We sought the share of La replaced by Y at which the formation energy of La3LuO6 (Cm) reaches -3.51 eV/atom, within 0.01 eV/atom, using PBE calculations in VASP 6.6.1. Runs can be carried out only at 0, 33.3, 66.7 and 100 %, with no intermediate settings.

The first run, at 0 %, gives -3.46 eV/atom.

With the first run placed at one end of the range of settings and its result too high, all remaining candidates lie on a single side. Among them, 33.3 % comes next, and it gives -3.48 eV/atom.

The last step went in the right direction but not far enough, so we continued further to 100 %, which gives -3.56 eV/atom.

According to a linear estimate from the last two runs, the target is reached at about 58 %. At 66.7 %, the closest available setting, we find -3.51 eV/atom.

The result lies close enough to -3.51 eV/atom to fall within the tolerance, and no further runs are needed.